### Finding the pressure at which HfTiPb2S6 (Pmm2) reaches a given lattice parameter c

The problem is to find the pressure at which the lattice parameter c of HfTiPb2S6 (Pmm2) reaches 4.96 Å, within 0.03 Å. Calculations with PBE in VASP are used to answer it. The search is restricted to the settings at which runs can be performed, namely 0, 2, 4 and 6 GPa.

At 0 GPa, the initial run gives 5.71 Å.

We know from physics that pressure usually shortens the lattice parameters. With the present value too high, the appropriate next setting is 4 GPa, and the calculation there gives 5.03 Å.

We have moved the right way but have not yet gone far enough. A run at 6 GPa gives 4.95 Å.

The target of 4.96 Å is reached at 6 GPa, where the value is 4.95 Å. The search took three runs in total.